Using GPAW 26.7.0 with PBE+D3(BJ), we locate the shear strain between [0001] and [1-100] at which GeSnSe4 (P-3m1) reaches a mean nearest-neighbour distance of 2.6557 Å to within 0.0006 Å. The available settings are limited to 0, +1.5, +3 and +4.5 %.

Our starting point is 0 %, with a result of 2.6654 Å.

Because the first run already sits at the end of the available range and its result is too high, the search continues on the one remaining side with +1.5 %, which yields 2.6608 Å.

From a straight line through the two most recent runs, the target lies at roughly +3.2 %. At +3 %, the closest available setting, we find 2.6559 Å.

The search therefore ends after three runs, since the result falls within the tolerance.